### Picking, from crystals of space group P3m1 that contain platinum, a crystal with a chosen net spin moment per atom

Suppose a net spin moment per atom of 1.5 μB is required, within 0.1 μB. Which of 8 crystals of space group P3m1 that contain platinum provides it? We calculate candidates one at a time, using GPAW with PBE. Structural relaxation was not part of these runs: it had been done before with PBEsol.

Before starting, we collect the density of states near the Fermi level of each candidate from earlier calculations in a table.

```
candidate   DOS within 0.2 eV of the Fermi level (states/eV per atom)
MnNiPt                                                            1.2
CoPdPt                                                            1.0
FeCoPt                                                            1.2
Co3Cu4Pt                                                          0.6
Cr3PtTe3Se                                                        0.6
Co5CuPt2                                                          0.9
CoCuPt                                                            0.9
Al3CoPt4                                                          0.6
```

Earlier results for crystals of space group P3m1 that contain platinum show that those with a higher density of states near the Fermi level mostly have a larger net spin moment per atom. This guides the choice of the next candidate.

We begin with Cr3PtTe3Se and obtain 1.2 μB.

As the value falls short of the target, the next candidate should have a higher density of states near the Fermi level. This is Co5CuPt2, at 0.9 states/eV per atom, which gives 1.1 μB.

The value for Co5CuPt2 went the wrong way, which shows that density of states near the Fermi level alone does not decide the outcome. We go on. To bring the value up, the next candidate has a higher density of states near the Fermi level: FeCoPt (1.2 states/eV per atom). It returns 1.5 μB.

That result matches the target of 1.5 μB, and the search stops after three runs.